# Finding the biaxial strain in the (100) plane that sets the density of Ni3Pt5 (Cmm2)

We seek the biaxial strain in the (100) plane that brings the density of Ni3Pt5 (Cmm2) to 16.50 g/cm³. The tolerance is 0.03 g/cm³. Calculations use MACE-MPA-0 in MACE 0.3.16. Calculations are available only at -1, 0, +1 and +2 %.

The first run, at 0 %, gives 16.90 g/cm³. So far the value is too high. The next setting is +2 %, chosen because stretching a crystal usually lowers its density. It gives 16.51 g/cm³. The tolerance is met, and the search ends here.